The question is which of 11 films that contain tellurium has an electron affinity equal to 3.04 eV to within 0.06 eV. Candidates are calculated one after another with PBE, using SIESTA 5.4.2. The crystal structures were relaxed beforehand with PBEsol.

Earlier calculations give the following values of band gap for the candidates.

```
candidate          crystal structure   film  band gap (eV)
GeTe(11-20)                      R3m  8.3 Å           0.61
Cd5Te4Se(010)                    R3m  9.1 Å           1.63
NbBiTe4(100)                  Pmn2_1  7.6 Å           0.34
MgHg2Te2S(100)                  Imm2  8.9 Å           0.94
Cd3HgTe3Se(11-20)                R3m  9.1 Å           1.41
Pb2TeSe(010)                  Pmc2_1  7.5 Å           1.09
Cd5TeSe2S2(100)                I-4m2  4.3 Å           1.85
MgZnTe2(11-20)                   R3m  8.8 Å           2.41
BaTe(110)                  rock salt  9.8 Å           2.06
Zn5TeSe2S2(11-20)                R3m  6.0 Å           2.42
Zn2TeS(11-20)                    R3m  8.1 Å           2.20
```

For films that contain tellurium, earlier results indicate that band gap and electron affinity mostly move in opposite directions: a larger band gap goes with a smaller electron affinity. This relation is used to select candidates.

For Zn2TeS(11-20), the first crystal calculated, the electron affinity comes out as 3.26 eV.

Since the value exceeds the target, the search moves to a larger band gap. MgZnTe2(11-20), at 2.41 eV, gives 3.05 eV.

The result agrees with the target of 3.04 eV within the tolerance. This crystal is therefore the one sought, found after two runs.